This search looks for the biaxial strain in the (001) plane at which the in-plane stress of MgAl3 (Cmmm) comes to 1.50 GPa, within 0.30 GPa, using PBE in GPAW. We can run calculations only at -3, -1.5, +1.5 and +3 %.

The search begins at +3 %, with a result of 2.18 GPa.

The value so far is too high. Since more stretching needs more tensile stress, the search moves to -1.5 %, which gives -1.99 GPa.

The results at -1.5 % and +3 % lie on either side of the target. A run at +1.5 %, between them, yields 1.35 GPa.

The target of 1.50 GPa is met within the tolerance, so no further run is needed.

To reach exactly 1.50 GPa, interpolation between the runs suggests a setting of about +1.77 %.

For reference, the following table lists the runs described above in chronological order.

| strain (%) | in-plane stress (GPa) |
|---|---|
| 3 | 2.18 |
| -1.5 | -1.99 |
| 1.5 | 1.35 |